At which biaxial strain in the (010) plane does the volume per atom of Al2InN3 (Cc) come to 11.799 Å³, within 0.020 Å³? This is answered by PBEsol calculations carried out in VASP. Results can be obtained at -1.5, -0.75, 0, +0.75 and +1.5 % and at no intermediate or additional settings.

At 0 %, a value of 11.920 Å³ is obtained. It is known that stretching a crystal usually gives it more volume. With the current value too high, -1.5 % was therefore chosen next, and 11.692 Å³ was obtained. The linear estimate based on the last two runs is -0.80 %. Taking the nearest available setting, -0.75 %, yields 11.805 Å³. This result lies within the tolerance of the target value, so no further runs were made.